Which of 8 crystals that contain silicon has a Fermi velocity of 8.3 ×10⁵ m/s, within 0.2 ×10⁵ m/s? The Fermi velocity is calculated for one candidate at a time with LDA in VASP. For each candidate, the mean nearest-neighbour distance is already known from previous calculations. The table below shows these values.

| candidate | structure | mean nearest-neighbour distance (Å) |
|---|---|---|
| ZnSiAs2 | P3m1 | 2.35 |
| CoNiSiSn | P4mm | 2.34 |
| TaSi | Cmmm | 2.57 |
| BaSi2 | P-3m1 | 2.69 |
| ZrNbSi2 | Pmmm | 2.64 |
| NbSi | Cmmm | 2.57 |
| Ti2SiC | P-6m2 | 2.26 |
| Zn2Si | antifluorite | 2.50 |

In earlier results for crystals that contain silicon, the mean nearest-neighbour distance and the Fermi velocity mostly rise together, so a larger mean nearest-neighbour distance points to a higher Fermi velocity. This rule informs the choice.

The search starts with Ti2SiC. The result is 4.1 ×10⁵ m/s.

This is too low, so a crystal with a larger mean nearest-neighbour distance comes next. It is TaSi, with a mean nearest-neighbour distance of 2.57 Å, and it gives 8.3 ×10⁵ m/s.

With this result the target is met within the tolerance. This crystal is the answer, and the search took two runs.